The question addressed here is which biaxial strain in the (010) plane gives ZrTi3Si3Ge (Pm) a volume per atom of 15.25 Å³, to within 0.03 Å³. Runs are carried out with PBEsol in VASP. It should be borne in mind that the workflow permits runs at -1.5, -0.75, 0, +0.75 and +1.5 % alone.

Run one is made at 0 % and gives 15.53 Å³. The value so far is too high. Since stretching a crystal usually gives it more volume, the next setting lies on the side this indicates, and -0.75 % gives 15.38 Å³. On a linear estimate from the two most recent runs, the target lies near -1.40 %. A run at -1.5 %, the nearest available setting, gives 15.23 Å³. The target is reached to within tolerance, and the search ends.